### Finding the biaxial strain in the (110) plane at which Cs2SnI6 (Fm-3m) reaches a wanted strain normal to the plane

For Cs2SnI6 (Fm-3m), we ask which biaxial strain in the (110) plane gives a strain normal to the plane of −0.32 %, with a tolerance of 0.07 %, and answer it with PBE+D3 runs in CP2K. Runs can be performed at -1, -0.5, +0.5 and +1 %, but not at any intermediate setting.

Our first run is at −1 % and gives 0.73 %.

The result so far is too high. Since a crystal that is stretched in a plane usually gets thinner across it, we move to −0.5 %, which gives 0.26 %.

Fitting a straight line to the last two runs gives about +0.12 %. Running at +0.5 %, the nearest setting, yields −0.35 %.

That result meets the target of −0.32 % within the tolerance, and we stop after three runs.